This search targets a density of 13.71 g/cm³, within 0.01 g/cm³, for Fe4PdPt3 (Cmmm), varying the biaxial strain in the (010) plane. All runs use PBE in VASP. Calculations are available only at the following settings: -0.5, 0, +0.5 and +1 %.

The search starts at 0 %, with a result of 13.62 g/cm³. It is known that stretching a crystal usually lowers its density. As the value was too low, the search moved to -0.5 %, and the result was 13.71 g/cm³. The deviation from the target is within the tolerance. The search therefore ends.